Which of the crystals that contain silicon reaches the wanted volume per atom

This workflow searches 12 crystals that contain silicon for one whose volume per atom equals 37.54 Å³ to within 1.00 Å³, calculating candidates one after another with PBE in VASP. For all candidates the mean atomic mass is known in advance, as the following table shows.

\begin{tabular}{lrr}
\hline
candidate & structure & mean atomic mass (u) \\
\hline
Si3Sb2 & R-3m & 66 \\
SiBN & P-6m2 & 18 \\
SiGe7 & P6\_3mc & 67 \\
Si2GeP3 & P4/mmm & 37 \\
SiTeS & P4/mmm & 63 \\
SiTe & P-3m1 & 78 \\
WSi4C & F-43m & 51 \\
MgSi2N2 & Cmmm & 22 \\
Ti3PdSi & P-6m2 & 56 \\
Al3Si2I & P321 & 44 \\
WSi2C3 & P-6m2 & 46 \\
HfSi3Br4 & Pm-3m & 73 \\
\hline
\end{tabular}

Among crystals that contain silicon, earlier results show that those with a higher mean atomic mass mostly have a larger volume per atom. This guides the choice of the next candidate. Starting the search, HfSi3Br4 is calculated first and gives 24.61 Å³. This is too low, so the next candidate should have a higher mean atomic mass. The choice is SiTe, whose mean atomic mass is 78 u, and it gives 37.72 Å³. The result matches the target of 37.54 Å³ within the tolerance, so the search stops with this crystal.